**Search for a given longitudinal speed of sound among crystals of two elements**

The question was which of 13 crystals of two elements had a longitudinal speed of sound of 6.0 km/s, within 0.1 km/s. The longitudinal speed of sound was calculated for one candidate at a time with PET-OMat-S in UPET. For all candidates, the mean atomic mass was known beforehand:

```
candidate,mean atomic mass (u)
SiGe (I2_12_12_1),50.36
Si5Sn3 (P-43m),62.07
Mn2Fe3 (C2/m),55.48
NbN (WC type),53.46
PtTe2 (Pa-3),150.09
Ga3Sn (Cm),81.97
Al7Co (P2/m),30.98
ZrH2 (I4/mmm),31.08
MgS (wurtzite),28.18
ZnTe (P6_422),96.49
TaW4 (C2/m),183.26
GePb (zinc blende),139.91
Ag5Au4 (I4/mmm),147.47
```

The search was guided by a trend seen earlier for crystals of two elements: where the mean atomic mass was higher, the longitudinal speed of sound was mostly lower.

First, Ag5Au4 was taken, giving a longitudinal speed of sound of 3.2 km/s. The value lay below the target, so Mn2Fe3, with a lower mean atomic mass (55.48 u), followed. It gave 5.8 km/s. From the last two results, a straight line gave a mean atomic mass of about 48.40 u for the target. SiGe, at 50.36 u, was the nearest remaining crystal and gave 6.1 km/s. This was the crystal sought, and the search ended after three runs.